**Finding the pressure that gives Rh (fcc) a chosen volume per atom**

The aim of this experiment is to find the pressure at which Rh (fcc) has a volume per atom of 13.07 Å³, with a tolerance of 0.04 Å³. The runs use PBEsol in VASP 6.6.1. We can perform runs at 0, 5, 10, 15 and 20 GPa, but at no other settings.

At 0 GPa, the starting point, the calculation gives 13.49 Å³.
The present result is too high, and pressure lowers the volume per atom. This points to 5 GPa as the next setting. There the value comes out at 13.28 Å³.
A linear estimate from the last two points puts the target near 10.0 GPa, so the run is made at 10 GPa, the closest setting available, and gives 13.08 Å³.
That is within the tolerance, and no further run is needed.